# Selecting among crystals that contain silicon by minimum direct gap

The question is which of 11 crystals that contain silicon has a minimum direct gap of 3.9 eV, within 0.2 eV. The minimum direct gap is calculated with HSE03 in VASP, for one candidate at a time. The geometry of each crystal was relaxed beforehand, using r2SCAN.

The table below lists the mean atomic mass of each candidate. These values are already known.

```
candidate      structure  mean atomic mass (u)
Hf2TiSiO8           Cmm2                 46.74
Mg2Si       antifluorite                 25.56
Sr2MgSi2O7       P-42_1m                 30.64
Si2GeO6               C2                 24.98
SiC               P6_3mc                 20.05
Zr2SiGeO8           Imm2                 34.26
K6Si2O7           P2_1/c                 26.85
Mg2SiSnO6             Cm                 29.14
W2MoSi6             C222                 70.24
HfTiSi2O8           Immm                 34.21
Si7Sn9                Cm                 79.06
```

Earlier work on crystals that contain silicon gives a rule. A higher mean atomic mass mostly means a smaller minimum direct gap. The search follows this rule.

The search starts with Si7Sn9. It gives 0.3 eV. This falls short of the target. The next crystal, Hf2TiSiO8, has a lower mean atomic mass of 46.74 u. Its result is 3.4 eV. Since this is too low, Zr2SiGeO8 is chosen next. Its mean atomic mass, 34.26 u, is lower. It gives 3.9 eV. This is the crystal that was looked for. The search ends here.